Biaxial strain in the (100) plane and the mean nearest-neighbour distance of TaCo2Rh (P4/mmm)

The question here is at which biaxial strain in the (100) plane the mean nearest-neighbour distance of TaCo2Rh (P4/mmm) comes within 0.0040 Å of 2.5975 Å. I answered it with PBEsol calculations in VASP. My runs can be set up at -3, -2, -1 and 0 % and nowhere else.

I started at −1 %, which gives 2.5720 Å. So far the value is too low. Since stretching a crystal usually moves its atoms apart, I moved to 0 %, which gives 2.5980 Å. With this result the search is finished, after two runs in total.